At which biaxial strain in the (100) plane does the strain normal to the plane of AlBN2 (P-4m2) reach −0.4 %, within 0.1 %? We answer this with PET-OMAD-S+D3(BJ) calculations in UPET 0.3.1. Runs can be performed at -2, -1, +1 and +2 %, but not at any intermediate setting.

At −2 %, the first result is 0.9 %. The result so far is too high. Since a crystal that is stretched in a plane usually gets thinner across it, we move to +1 %, which gives −0.4 %. This is within the tolerance, so the search ends here after two runs.